### Finding the strain along [0001] under uniaxial stress that gives Zr3Si3N8 (R3) a chosen volume per atom

Which strain along [0001] under uniaxial stress gives Zr3Si3N8 (R3) a volume per atom of 11.593 Å³? The tolerance is 0.006 Å³. Runs with MACE-MPA-0+D3(BJ) in MACE 0.3.16 settle this. Runs are available only at the following settings: -1, -0.5, 0, +0.5 and +1 %.

Run one is at 0 %. It gives 11.562 Å³. The value so far is too low. It is known that stretching a crystal usually gives it more volume. The next setting is chosen on the side this points to. That setting is +1 %. It gives 11.622 Å³.

A straight line through the last two runs reaches the target at about +0.52 %. The nearest available setting is +0.5 %. It gives 11.593 Å³. This lies within the tolerance, and the search ends.